Looking through crystals of 5 elements for a given band gap

Our task is to find, among 14 crystals of 5 elements, a crystal with a band gap of 3.5 eV, within 0.1 eV. Each candidate gets its own PBE calculation in CP2K.

Earlier calculations tell us the formation energy of all the candidates. Let us write them down.

| candidate | structure | formation energy (eV/atom) |
|---|---|---|
| Ti4Ta2NbVSi8 | Cmmm | -0.42 |
| Sc2ZrAs2SeS | Pmm2 | -1.31 |
| BaCaYTaO6 | F-43m | -3.12 |
| KLaZrHfO6 | I-4 | -3.23 |
| Sc2Ga2SbAsP2 | Pmm2 | -0.51 |
| MgTiGeSnO6 | R3 | -2.02 |
| Si2GePbN4O2 | P1 | -0.74 |
| ScZnCdCuS4 | I-4 | -0.97 |
| Zr3Hf2TiC2N4 | Amm2 | -1.55 |
| SrMgMoPbO6 | I-4 | -2.20 |
| Li2In2SiGe3O12 | P1 | -1.83 |
| Ti2WMoSe2S2 | P3m1 | -0.61 |
| La4Lu2ScAlO12 | Cm | -3.29 |
| Ba3Na2SrLi2H12 | P-4m2 | -0.44 |

If we look at earlier results for crystals of 5 elements, a higher formation energy mostly comes with a smaller band gap. We choose the next candidate with that in mind.

Our first calculation, for Sc2Ga2SbAsP2, gives a band gap of 0.0 eV. That is too low, so we pick a crystal with a lower formation energy: BaCaYTaO6, at -3.12 eV/atom, which gives 3.4 eV. Here we find it: this is the crystal we are after.